Goal: the biaxial strain in the (001) plane that brings the mean nearest-neighbour distance of Sr2ZrHfO6 (I4/m) to 2.1803 Å, within 0.0008 Å. Each run is a calculation with PBEsol in the unnamed code. The calculations can be set up at -0.8, 0, +0.8 and +1.6 %, and at no other settings.

Starting at 0 %, the calculation gives 2.1756 Å. The value so far is too low. Since stretching a crystal usually moves its atoms apart, the next run moves to +1.6 %, which gives 2.1844 Å. A straight line through the last two runs reaches the target at about +0.85 %. The nearest available setting is +0.8 %, which gives 2.1798 Å. With this result inside the tolerance, the search is complete after three runs.

For reference, here are all of these runs in the order they were carried out.

```
strain (%)  mean nearest-neighbour distance (Å)
0                                        2.1756
1.6                                      2.1844
0.8                                      2.1798
```